PBE+D3 calculations with SIESTA 5.4.2 locate the biaxial strain in the (0001) plane giving Ga8Se7S (P3m1) a minimum direct gap of 1.83 eV (tolerance 0.05 eV). Geometries come from an earlier relaxation with PBE+D3(BJ). The accessible settings are restricted to -3.6, -2.4, -1.2 and 0 %.

The first run, at 0 %, gives 0.90 eV. Since the first run used an end setting and fell short, the remaining candidates lie on one side only. The next run, at -1.2 %, gives 1.19 eV.

The linear estimate is about -3.8 %. Its nearest available setting, -3.6 %, returns 1.81 eV. This is within tolerance of the target, and no further runs are needed.